The aim of this experiment is to find the biaxial strain in the (001) plane at which GaIn2SbAs2 (Imm2) has a mean nearest-neighbour distance of 2.628 Å, with a tolerance of 0.002 Å. The runs use PBE in VASP 6.6.1. We can perform runs at -1.5, -0.75, 0, +0.75 and +1.5 %, but at no other settings.

We begin at 0 %, which yields 2.644 Å. The value so far is too high. Since stretching a crystal usually moves its atoms apart, the next run moves to -0.75 %, which gives 2.636 Å.

Assuming a straight-line dependence through the last two runs, the target would be met at about -1.50 %. At -1.5 %, the nearest available setting, the result is 2.628 Å. That is within the tolerance, and no further run is needed.

Each run mentioned above appears once in the table below, in the order of execution.

```
strain (%)  mean nearest-neighbour distance (Å)
0                                         2.644
-0.75                                     2.636
-1.5                                      2.628
```